The aim is a lattice parameter c of 15.476 Å for BaLa2TiO6 (R32), with a tolerance of 0.050 Å. The required pressure is located by a series of PET-MAD-S 1.6+D3(BJ) calculations in UPET. The settings considered here are restricted to 0, 2, 4 and 8 GPa.

An initial run is made at 0 GPa and results in 15.924 Å. It is known that pressure usually shortens the lattice parameters. With the current value too high, the calculation was therefore repeated at 2 GPa, which yielded 15.603 Å. Although the value moved toward the target, it did not reach it, and the search is continued at 8 GPa, which gives 14.902 Å. From a straight line through the two most recent results, the target is expected at about 3.1 GPa. The run is made at 4 GPa, the nearest available setting, and gives 15.359 Å. The search therefore ends without a suitable setting. Although 15.476 Å is bracketed by the results for 2 GPa and 4 GPa, neither is close enough. 4 GPa comes nearest, giving 15.359 Å. By linear interpolation, the target would be reached at about 3.0 GPa.